Which of 9 crystals that contain palladium has a phonon-limited resistivity at 300 K of 10.9 μΩ cm, within 0.7 μΩ cm? We calculate the phonon-limited resistivity at 300 K with r2SCAN in the unnamed code, one candidate at a time.

The table lists the Drude plasma energy for each candidate. These values come from earlier calculations.

```
candidate,structure,Drude plasma energy (eV)
In4NiPd,P4/mmm,7.359
AuPd,P4/mmm,6.558
PdRh2,Immm,6.730
InAu2Pd,I-4m2,7.511
Ag3Pd,I4/mmm,7.443
CdPd,WC type,6.807
PdTe,NiAs type,5.645
Au3Pd,I4/mmm,7.158
Pd3Pt,P-6m2,6.373
```

We use a trend from earlier results. In crystals that contain palladium, the phonon-limited resistivity at 300 K is mostly lower when the Drude plasma energy is higher. First candidate: AuPd. Result: 2.7 μΩ cm. Below the target. Next candidate: PdTe, with a lower Drude plasma energy of 5.645 eV. Result: 27.5 μΩ cm. From a straight line through the two most recent points, a Drude plasma energy of about 6.256 eV is expected to meet the target. Among those left, Pd3Pt (6.373 eV) is nearest, and its result is 20.2 μΩ cm. Result: no match. By the search rule and the data so far, the Drude plasma energy should lie between 6.373 eV and 6.558 eV. The remaining candidates all fall outside this range. Closest result: AuPd, with 2.7 μΩ cm.